### Finding the biaxial strain in the (0001) plane that gives GaInP2 (P3m1) the minimum direct gap we want

We now use ABINIT 10.8.3 and PBEsol to find out at what biaxial strain in the (0001) plane the minimum direct gap of GaInP2 (P3m1) comes to 0.64 eV, allowing a tolerance of 0.01 eV. Runs are possible at -1.5, -0.75, 0, +0.75 and +1.5 %, and at no other settings in between or beyond these.

Starting at 0 %, we obtain 0.59 eV. We are below the target, and we cannot tell from one result which way to go. A run at +0.75 % gives 0.54 eV. A straight line through the last two runs reaches the target at about -0.75 %. The nearest setting available is -0.75 %, which gives 0.64 eV. That falls within the tolerance, and the search is complete.

The table below lists every run described above, in the order in which they were carried out.

| strain (%) | minimum direct gap (eV) |
|---|---|
| 0 | 0.59 |
| 0.75 | 0.54 |
| -0.75 | 0.64 |